Adjustment of thickness of a film with (100) faces to reach the required mean nearest-neighbour distance of Na5Br2Cl3 (C2/m)

The task was to find the thickness of a film with (100) faces at which the mean nearest-neighbour distance of Na5Br2Cl3 (C2/m) reached 2.7823 Å, within 0.0010 Å. This was determined with MACE-MPA-0+D3(BJ) calculations in MACE. Only the settings 4.5, 9.1, 13.6 and 18.2 Å were available for runs.

The search started at 9.1 Å, which gave 2.7708 Å.

Too low. A further run at 18.2 Å was made to establish the direction and returned 2.7816 Å. That value lay within the tolerance, and the search was closed.